**Finding the pressure that gives TiTaO4 (P-4m2) the lattice parameter a I want**

The question is at which pressure the lattice parameter a of TiTaO4 (P-4m2) reaches 3.397 Å, within 0.003 Å, and PBEsol calculations in the unnamed plane-wave code are used to find it. Keep in mind that the available settings are limited to 0, 4, 8, 12 and 16 GPa.

The first run, at 0 GPa, gives 3.455 Å. The value so far is too high, and since pressure usually shortens the lattice parameters, the next setting to try is 4 GPa, which gives 3.439 Å. From a straight line through the last two runs, the target should be met at around 14.5 GPa. The closest setting is 16 GPa, and it gives 3.397 Å. That is within the tolerance of the target, so the search stops here.